Using UPET with PET-OMat-S, the Debye temperature is calculated for one candidate at a time, to find which of 13 crystals of space group P3m1 has a value of 598 K, within 20 K.

The following table gives the mean atomic mass of all candidates, which is known beforehand.

```
candidate    mean atomic mass (u)
Al4GaIn7N12                 47.89
Ta2ReMoP4                   95.99
Hf2CrCN2                    74.83
VSi3C4                      22.91
HfTa2CrN4                   81.05
YInN2                       57.94
HgCdSe2                    117.74
Nb2Cr2SiC3                  44.24
Ta2W3MoN6                   91.12
In8Sb3As4N                  99.85
In3Sb2P                    103.16
Ni5Pt3Si4                   82.59
Ga5BP6                      45.44
```

Earlier results for crystals of space group P3m1 show that those with a higher mean atomic mass mostly have a lower value of the Debye temperature. This was used to guide the choice of candidates.

The search starts with Ta2ReMoP4, which gives 451 K. The result lies below the target, so Hf2CrCN2 is tried next, as its mean atomic mass is lower (74.83 u). It gives 521 K. A straight line through the two latest results points to a mean atomic mass near 51.55 u. The remaining candidate closest to this is Al4GaIn7N12 (47.89 u). The calculation yields 483 K. The result for Al4GaIn7N12 does not follow the rule of thumb and lies further from the target. This means that other things besides the mean atomic mass play a part, and the search goes on. Since the result is below the target, a crystal with a lower mean atomic mass is chosen next. This is VSi3C4, whose mean atomic mass is 22.91 u, and it gives 863 K. A linear estimate points to a mean atomic mass of about 40.33 u. Among the remaining crystals, Nb2Cr2SiC3 is closest (44.24 u). For it, 611 K is found. With this value inside the tolerance, this crystal is the one that was looked for.